At what strain along [100] under uniaxial stress is the band gap of TaFeO4 (P2_1/c) equal to 0.47 eV, within 0.01 eV? We settle this with PBE calculations in VASP. Calculations can be done at -1.2, 0, +1.2 and +2.4 % and at no other settings.

Starting at 0 %, we obtain 0.55 eV. This lies above the target. To see which way the value moves, we run at +1.2 % as well and get 0.52 eV. The last two runs, joined by a straight line, point to roughly +3.2 %. We take +2.4 %, the nearest option, which gives 0.47 eV. That meets the target, so we stop after three runs.